Setting the biaxial strain in the (001) plane to obtain a target volume per atom for AgIO4 (I-42m)

We want to know the biaxial strain in the (001) plane for which the volume per atom of AgIO4 (I-42m) comes to 15.261 Å³ within 0.010 Å³. Calculations with vdW-DF-C09, carried out in SIESTA, will tell us. The calculations in this exercise can only be run at the following settings: -1, -0.5, 0, +0.5 and +1 %.

A first run at 0 % gives a value of 15.328 Å³. Since the value is too high and stretching a crystal usually gives it more volume, there is no need to test settings on the other side. The next run, at −0.5 %, produces 15.261 Å³. That is close enough to the target of 15.261 Å³, and the search stops after two runs.